Determination of the share of As replaced by P at which AlGaSbAs (P3m1) attains a specified volume per atom

This record addresses the following question: at which share of As replaced by P does the volume per atom of AlGaSbAs (P3m1) reach 24.76 Å³, within 0.07 Å³? The answer is determined by calculations with PBE+D3(BJ) in GPAW 26.7.0. Results exist for the settings 0, 33.3, 66.7 and 100 % only. Intermediate settings were not computed.

The first run, at 0 %, gives 25.73 Å³. A value that is too high at the outermost setting leaves only one direction open. This was the outcome of the first run, and the search continued with 33.3 %, which gave 25.23 Å³. On a straight line through the last two results, the target lies at approximately 65 %. At 66.7 %, the closest available setting, the value is 24.75 Å³. With this result the target of 24.76 Å³ is met within the tolerance, and the search ends.